Calculations with PBE in ABINIT show at which share of Si replaced by Sn the volume per atom of Si3GeO8 (Immm) comes to 8.54 Å³, within 0.20 Å³. The available settings are 0, 33.3, 66.7 and 100 %. No others can be used.

The search begins at 66.7 %, with a result of 10.70 Å³. The value is too high. A single run gives no direction, so we try 100 %. The result is 11.82 Å³.

By a linear estimate from the last two runs, the target lies near 2 %. The closest setting is 0 %. Its result is 8.41 Å³. This is close enough to the target of 8.54 Å³. The search stops here.